We want the biaxial strain in the (0001) plane that brings the band gap of MoSe2 (R3m) to 2.032 eV, give or take 0.006 eV. Calculations with r2SCAN0, run in the unnamed code, are used to find it. The crystal structures had been relaxed beforehand with PBE+D3(BJ). The set-up allows -1.5, -0.75, 0, +0.75 and +1.5 % only, so any answer has to come from one of these.

At −0.75 % the calculation returns 2.001 eV. Too low so far. A second run at 0 % is needed to see which way to move. Result: 1.971 eV.

On a straight line through the last two results, the target would lie at about −1.53 %. The nearest setting to hand is −1.5 %. It gives 2.035 eV. This meets the target of 2.032 eV to within the tolerance, and the search ends.